The aim was to identify, among 12 crystals that contain tin, a crystal whose band gap is 1.165 eV to within 0.070 eV, with each candidate calculated in turn by G0W0@PBE in VASP 6.6.1. Prior to these calculations, all structures were relaxed with PBE+D3(BJ).

The mean atomic mass of each candidate, which was already known, is listed in the following table.

```json
[
  {"candidate": "GeSnSe2S2 (P3m1)", "mean atomic mass (u)": 69},
  {"candidate": "HfSn2S6 (P-3m1)", "mean atomic mass (u)": 68},
  {"candidate": "SnPbI6 (R3)", "mean atomic mass (u)": 136},
  {"candidate": "SnO2 (CdI2 type)", "mean atomic mass (u)": 50},
  {"candidate": "SnS2 (I-42d)", "mean atomic mass (u)": 61},
  {"candidate": "CdSnS2 (R3m)", "mean atomic mass (u)": 74},
  {"candidate": "ZrSnSe3S (P3m1)", "mean atomic mass (u)": 80},
  {"candidate": "SnO2 (P6_3mc)", "mean atomic mass (u)": 50},
  {"candidate": "PtSnS4 (P2/m)", "mean atomic mass (u)": 74},
  {"candidate": "Sn3Se4S2 (P-1)", "mean atomic mass (u)": 82},
  {"candidate": "SnNCl (P3m1)", "mean atomic mass (u)": 56},
  {"candidate": "SiSnS4 (P-4m2)", "mean atomic mass (u)": 46}
]
```

In earlier results for crystals that contain tin, crystals with a higher mean atomic mass mostly had a smaller band gap, which guides the selection here.

We began with SnNCl, whose band gap comes out as 1.746 eV. The value lies above the target, and the next candidate, CdSnS2, has a higher mean atomic mass of 74 u. It yields 1.153 eV. The target of 1.165 eV is met by CdSnS2, with 1.153 eV, after two runs.